The volume per atom of Ni2Pt2Si3Ge (Pm) as a function of biaxial strain in the (100) plane: search for the target value

For Ni2Pt2Si3Ge (Pm), the biaxial strain in the (100) plane giving a volume per atom of 13.91 Å³ within 0.03 Å³ is located with PBE calculations in VASP. The settings available for runs are limited to -2, -1, 0, +1 and +2 %.

Starting at -1 %, the result is 14.03 Å³. It is known that stretching a crystal usually gives it more volume. With the current value too high, -2 % was therefore chosen next, and 13.91 Å³ was obtained. Since the target is reached within the tolerance, the search is complete.